### Target formation energy: a search across crystals of space group Pmmm that contain oxygen

Among 8 crystals of space group Pmmm that contain oxygen, I searched for one whose formation energy equals -0.49 eV/atom to within 0.10 eV/atom, using LDA calculations in Quantum ESPRESSO, one candidate at a time.

For all candidates, the mean atomic mass is known beforehand. The values are listed below.

| candidate | mean atomic mass (u) |
|---|---|
| BaSrZrTiO6 | 46.00 |
| Hf2TiTaO8 | 59.48 |
| TiMn2AuO4 | 52.34 |
| BaSrZrPbO6 | 61.94 |
| TlCuO | 94.64 |
| Hf2TiNbO8 | 52.15 |
| Mn2FeAuO4 | 53.34 |
| Hf2TiVO8 | 48.65 |

Earlier results for crystals of space group Pmmm that contain oxygen show that those with a higher mean atomic mass mostly have a higher formation energy. I used this to guide the choice of the next candidate. Starting with Mn2FeAuO4, I obtain -0.90 eV/atom. Because this is too low, I picked Hf2TiTaO8 next, with a higher mean atomic mass (59.48 u). The calculation yields -3.50 eV/atom. The result for Hf2TiTaO8 moved away from the target, contrary to the rule of thumb, so the mean atomic mass is clearly not the only factor. I continued the search from here. Since the result falls short of the target, the next candidate has a higher mean atomic mass. I took TlCuO (94.64 u) and obtained -0.50 eV/atom. The search therefore ends here, with this crystal as the one sought.